Using PBEsol in the unnamed plane-wave code, we look for the biaxial strain in the (001) plane that gives NbC (rock salt) a Fermi velocity of 8.09 ×10⁵ m/s, within 0.02 ×10⁵ m/s. Only a discrete set of settings can be examined here, namely -1.6, -0.8, 0, +0.8 and +1.6 %.

The search starts at 0 %, where the calculation gives 8.19 ×10⁵ m/s.
The value is too high. Since one run alone does not show which way to go, we make a second at +1.6 %, which gives 7.98 ×10⁵ m/s.
A linear estimate from the last two runs places the target near +0.76 %. We take the nearest available setting, +0.8 %, and obtain 8.09 ×10⁵ m/s.
That is within the tolerance, and the search stops here.